**Matching a target mean nearest-neighbour distance within a set of crystals that contain oxygen**

Target: a mean nearest-neighbour distance of 1.9442 Å, within 0.0200 Å, among 11 crystals that contain oxygen. Candidates are calculated one at a time with PET-MAD-S 1.6 in UPET 0.3.1.

The mean atomic mass of each candidate is already known:

```
candidate   structure  mean atomic mass (u)
Ti3Bi4O12      I4/mmm                 61.66
YV2InO8           I-4                 36.13
ZrWN2O2            Pc                 55.85
KY2AgO4          C2/m                 48.60
BaO2           I4/mmm                 56.44
Mg4Bi2O9        P-3c1                 43.94
NbInO4           C2/m                 45.29
Sr2Hf2TeO5       I422                 73.98
ZrO2           P2_1/c                 41.07
Al6MoO12          R-3                 23.68
NbVO5              Cm                 31.98
```

Among crystals that contain oxygen, a higher mean atomic mass mostly goes with a larger mean nearest-neighbour distance, according to earlier results. The search uses this.

Starting with Al6MoO12, the calculation gives 1.8625 Å.

The value is too low. NbVO5, with a higher mean atomic mass of 31.98 u, comes next and gives 1.7591 Å.

For NbVO5 the result moved the wrong way. This shows that mean atomic mass alone does not determine the outcome. The search continues. To raise the value, the search moves to a higher mean atomic mass and takes NbInO4 (45.29 u), which gives 1.9387 Å.

This crystal satisfies the search for 1.9442 Å. Total: three runs.